Task: among 12 crystals of space group R3m, find one with a maximum zone-centre phonon frequency without LO shift of 735.5 cm⁻¹, within 20.0 cm⁻¹. The maximum zone-centre phonon frequency without LO shift is calculated one candidate at a time with PBE+D3(BJ) in VASP.

Candidates and their mean nearest-neighbour distance, from earlier calculations:

<table>
<tr><th>candidate</th><th>mean nearest-neighbour distance (Å)</th></tr>
<tr><td>TaSbC2</td><td>2.0951</td></tr>
<tr><td>Bi2TeSeS</td><td>2.8957</td></tr>
<tr><td>LiBS2</td><td>1.9554</td></tr>
<tr><td>Hg2TeSe</td><td>2.7160</td></tr>
<tr><td>BiSbTe3</td><td>3.0630</td></tr>
<tr><td>ScBiTe2S</td><td>2.8449</td></tr>
<tr><td>GaSe</td><td>2.4601</td></tr>
<tr><td>GaInSe3</td><td>2.5159</td></tr>
<tr><td>La4Te3S3</td><td>3.0060</td></tr>
<tr><td>ZnCdAsCl</td><td>2.4886</td></tr>
<tr><td>LiAlNCl</td><td>2.1307</td></tr>
<tr><td>AsPTe2Se</td><td>2.7425</td></tr>
</table>

Earlier results for crystals of space group R3m show that a larger mean nearest-neighbour distance mostly goes with a lower maximum zone-centre phonon frequency without LO shift. This guides the choice.

First up: ScBiTe2S. Result: 243.9 cm⁻¹.

To bring the value up, the next candidate has a smaller mean nearest-neighbour distance: LiAlNCl (2.1307 Å). It returns 642.4 cm⁻¹.

Joining the last two results by a straight line points to a mean nearest-neighbour distance of roughly 1.9638 Å. LiBS2 lies nearest with 1.9554 Å and yields 935.6 cm⁻¹.

The last two points suggest, on a straight line, a mean nearest-neighbour distance of about 2.0750 Å. With 2.0951 Å, TaSbC2 is the closest remaining choice, giving 722.7 cm⁻¹.

TaSbC2 meets the target with 722.7 cm⁻¹, after four runs.